Setting the volume per atom of Zr3HfC4 (P4/mmm) by varying the biaxial strain in the (001) plane

Which biaxial strain in the (001) plane gives Zr3HfC4 (P4/mmm) a volume per atom of 12.779 Å³, within 0.020 Å³? We address this with PET-MAD-S 1.6 calculations in UPET. Calculations are available only at -1, -0.5, 0, +0.5 and +1 %.

We start at +0.5 %. This gives 13.110 Å³. The result to date is too high. The next step follows from the fact that stretching a crystal usually gives it more volume. Setting −0.5 % gives 12.899 Å³. A linear estimate places the target near −1.07 %. The closest available setting is −1 %. The run gives 12.793 Å³. It matches 12.779 Å³ within the tolerance. The search ends after three runs.